Our task is to find the biaxial strain in the (100) plane at which GeO2 (rutile) has an isotopically pure lattice thermal conductivity at 300 K of 48.2 W/(m K), within 0.5 W/(m K). We shall do this by running PBEsol calculations in GPAW. Each calculation has to use one of the settings listed here: -3.6, -2.4, -1.2 and 0 %.

The first run, at 0 %, gives 46.7 W/(m K).

As the first run was made at an end of the range and fell short, there is just one direction left to explore. Trying -1.2 % gives 49.4 W/(m K). The settings -1.2 % and 0 % are neighbours, and the target of 48.2 W/(m K) lies between their results, but neither result is within the tolerance. The closest is -1.2 %, with 49.4 W/(m K). A straight line between the two results would reach the target at about -0.7 %.